This section describes a search: at which biaxial strain in the (001) plane does the density of ZrMoC2 (P4/mmm) come to 7.693 g/cm³, within 0.020 g/cm³? The calculations were done with PBEsol, using GPAW 26.7.0. We can run the calculation at -1.5, -0.75, 0, +0.75 and +1.5 %, and at no other setting.

The first run, at -0.75 %, gives 7.886 g/cm³.

The result so far is too high, and stretching a crystal usually lowers its density. On that basis the search continues with 0 %, which returns 7.789 g/cm³.

Drawing a straight line through the last two results, we expect the target at about +0.74 %. The nearest setting we can use is +0.75 %, and it gives 7.692 g/cm³.

This meets the target of 7.693 g/cm³ within the tolerance, so no further runs are needed.